**Elastic constant C11 target across crystals that contain phosphorus**

Search across 11 crystals that contain phosphorus. Target elastic constant C11: 266.37 GPa ± 6.00 GPa. Each candidate is run with GFN1-xTB in tblite. Volume per atom of the candidates, from earlier calculations:

| candidate | volume per atom (Å³) |
|---|---|
| B4SbAs2P (P-42m) | 13.6 |
| AlIn2AsP2 (I-4m2) | 24.8 |
| B5SbAs2P2 (I-4m2) | 13.2 |
| Al2In3P5 (I-4m2) | 24.4 |
| AlB3P4 (P-4m2) | 14.1 |
| Ga6BiPO14 (R3m) | 12.5 |
| AlGa3SbP3 (P3m1) | 23.4 |
| Al8As5P3 (R3m) | 21.5 |
| Al3GaInP5 (R3m) | 22.6 |
| Al4SbAsP2 (I-4) | 22.1 |
| Al3Ga4As6P (I-4m2) | 22.9 |

Earlier results on crystals that contain phosphorus show a trend: where volume per atom is larger, elastic constant C11 is mostly lower. Candidates are chosen with this in mind.

Starting point Al2In3P5, result 113.24 GPa.

Result too low. Next candidate AlB3P4, volume per atom 14.1 Å³, smaller than before. Result 257.51 GPa.

Linear estimate: volume per atom near 13.5 Å³. B4SbAs2P, at 13.6 Å³, is nearest among those left and gives 264.09 GPa.

This crystal is the one the search was looking for.